## Adjusting the density of NbWTe2S2 (P3m1) by varying the strain along [1-100] under uniaxial stress

To determine the strain along [1-100] under uniaxial stress at which NbWTe2S2 (P3m1) attains a density of 7.663 g/cm³, within 0.005 g/cm³, a series of PBE+D3(BJ) calculations was carried out in the unnamed plane-wave code. Calculations are available only at -1, -0.5, 0, +0.5 and +1 %, so the search is confined to these settings.

The search begins at 0 %, where the value is 7.697 g/cm³.

Because stretching a crystal usually lowers its density, a result that is too high points to the side of the range where +1 % lies, and the run at that setting gave 7.650 g/cm³.

According to a linear estimate from the last two runs, the target lies near +0.72 %. At +0.5 %, the nearest setting available, the calculation yields 7.673 g/cm³.

Between +0.5 % and +1 %, two adjacent settings among those available, the result passes through the target of 7.663 g/cm³ without either one falling within the tolerance. Of these, +0.5 % is closer, at 7.673 g/cm³, and linear interpolation suggests the target would be met at about +0.72 %.